This section seeks, among 10 crystals that contain nitrogen, one whose minimum direct gap is 1.1 eV within 0.1 eV. Each candidate is calculated in turn with optB88-vdW in VASP 6.6.1. Prior to the calculations reported here, each structure was relaxed with PBE.

Already known for all candidates, the mean atomic mass is collected in the table below.

| candidate | mean atomic mass (u) |
|---|---|
| Sc2Al3BN6 (P3m1) | 22 |
| Sc5InN6 (C2/m) | 35 |
| Ge3N4 (P6_3/m) | 39 |
| La3Si2N3O4 (Immm) | 48 |
| Zr3Si3N8 (P-6) | 34 |
| La3Sn2N3O4 (Immm) | 63 |
| La3Ti2N3O4 (Immm) | 52 |
| La3Ge2N3O4 (Immm) | 56 |
| AlGa2N3 (P6_3mc) | 35 |
| SiGeN2O (Cm) | 29 |

Earlier results for crystals that contain nitrogen show that those with a higher mean atomic mass mostly have a smaller minimum direct gap. This guides the choice among the candidates.

1. A first calculation for Sc2Al3BN6 yields 2.3 eV.
2. To bring the value down, the next candidate is Ge3N4, whose mean atomic mass is higher at 39 u. The result is 1.7 eV.
3. A straight line through the last two results puts the target at a mean atomic mass of about 56 u. Of the candidates left, La3Ge2N3O4 comes nearest at 56 u, and it gives 0.7 eV.
4. Drawing a straight line through the last two results places the target near a mean atomic mass of 49 u. The closest remaining candidate is La3Si2N3O4, with 48 u, which yields 1.5 eV.
5. According to a linear estimate from the last two results, the target lies at a mean atomic mass of about 52 u. Among those left, La3Ti2N3O4 is nearest (52 u) and gives 1.1 eV.

Here the tolerance is met, and this crystal is the one that was looked for.